# Finding the biaxial strain in the (0001) plane that gives Sr2NCl (R-3m) the wanted mean nearest-neighbour distance

Using VASP with PBEsol, I searched for the biaxial strain in the (0001) plane at which the mean nearest-neighbour distance of Sr2NCl (R-3m) comes to 2.748 Å, within 0.002 Å. For this check, the available settings are -2, -1, 0, +1 and +2 %, so the answer has to come from one of those.

Starting at 0 % gives 2.721 Å. Stretching a crystal usually moves its atoms apart. Given that the value is too low, +1 % is the sensible next setting, and it gives 2.734 Å. The last two runs, joined by a straight line, hit the target at roughly +2.1 %. +2 % is the nearest setting I can use, and it gives 2.747 Å. That meets the target of 2.748 Å within the tolerance. The search is finished.

Below is the full list of runs, in the order I made them.

| strain (%) | mean nearest-neighbour distance (Å) |
|---|---|
| 0 | 2.721 |
| 1 | 2.734 |
| 2 | 2.747 |